Among 10 crystals that contain sulfur, one with a density of 4.35 g/cm³, within 0.20 g/cm³, is sought. Calculations use PBEsol in the unnamed code, one candidate per run. The table gives the known mean atomic mass of every candidate.

| candidate | structure | mean atomic mass (u) |
|---|---|---|
| LuS | rock salt | 103.52 |
| BaTiS3 | cubic perovskite | 56.28 |
| KCu4S3 | P4/mmm | 48.68 |
| LiNbS3 | R3c | 39.21 |
| TlAgS | Pnma | 114.77 |
| InAgSO | P2/m | 67.69 |
| Zn2SeS | Cm | 60.45 |
| IrS2 | rutile | 85.45 |
| CdS | wurtzite | 72.23 |
| HgS | R3m | 116.33 |

The choice is guided by earlier results for crystals that contain sulfur: where the mean atomic mass is higher, the density is mostly higher as well. The first candidate is LiNbS3, with a density of 3.48 g/cm³. BaTiS3 follows, chosen for its higher mean atomic mass of 56.28 u. Result: 4.34 g/cm³. The target is met within the tolerance, and this crystal ends the search.